The search is for one of 11 crystals of space group Pmm2 with an effective electron mass of 0.70 mₑ, give or take 0.02 mₑ. Each candidate is calculated in turn with PBE in SIESTA. The table below collects the band gap of each candidate, taken from earlier calculations.

```
candidate   band gap (eV)
RbYSeO              0.798
ZnCdSnO3            0.533
BaZrSnPbO6          2.548
ZrHf2SiO8           1.600
MgCdSnO3            0.748
Na3LiC4             3.228
Mg2ScTaO6           2.562
Y2Sc3In3N8          1.011
Zr3HfS8             0.808
BaCaAsI             0.601
Ba2ZrTiO6           2.285
```

For crystals of space group Pmm2, earlier results show that band gap and effective electron mass tend to rise together: a larger band gap mostly means a larger effective electron mass. We use this to pick the next candidate.

We start with ZnCdSnO3, which comes out at 0.41 mₑ. Since the value falls short, we look for a larger band gap and choose Ba2ZrTiO6, with 2.285 eV. Its result is 0.70 mₑ. This is the crystal we were looking for.